The task is to find the share of Sb replaced by As at which InSb (zinc blende) has a lattice parameter a of 6.52 Å. A deviation of 0.02 Å is allowed. Each run uses PBEsol in the unnamed plane-wave code. The runs are limited to 0, 25, 50, 75 and 100 %.

We begin with 50 %. This gives 6.31 Å.

We are below the target. With one run, the trend is unknown. The next run is at 0 % and gives 6.52 Å.

The tolerance is met. The search took two runs in total.